### The minimum direct gap as a search criterion across crystals that contain hydrogen

This search covers 15 crystals that contain hydrogen. We seek a minimum direct gap of 3.9 eV within 0.1 eV. Each candidate is calculated in turn with vdW-DF-cx in SIESTA.

Earlier calculations provide the following values of volume per atom.

```
candidate         structure  volume per atom (Å³)
K2HBrO               P2_1/m                  22.8
CsCdHCO3              P-6m2                  15.5
KAl2TlH8               Cmmm                  11.8
NaScH2F2                R3m                  11.9
KScH2F2                 R3m                  13.7
CdAgHCO3              P-6m2                  12.0
Sc2H2C                I-4m2                  16.8
CaH2O2                P-3m1                  10.6
Sr2HN                  R-3m                  19.4
MgH2                   Pbcn                  10.2
BaLiH3     cubic perovskite                  12.7
Y2H2C                 I-4m2                  21.2
RbCdHCO3              P-6m2                  14.2
KCdHCO3               P-6m2                  13.2
BaAlSiH                P3m1                  20.7
```

The choice follows a trend from earlier results for crystals that contain hydrogen: where the volume per atom is larger, the minimum direct gap is mostly smaller.

The search begins with KScH2F2, which gives 3.5 eV. Since this is too low, a crystal with a smaller volume per atom is taken next: CdAgHCO3, with a volume per atom of 12.0 Å³, which gives 2.2 eV. CdAgHCO3 breaks the rule of thumb. Its result lies further from the target. Other factors besides volume per atom matter. The search continues. Since the value is too low, we try MgH2. Its volume per atom of 10.2 Å³ is smaller. The result is 3.9 eV. This crystal matches the target of 3.9 eV. No further candidates are needed.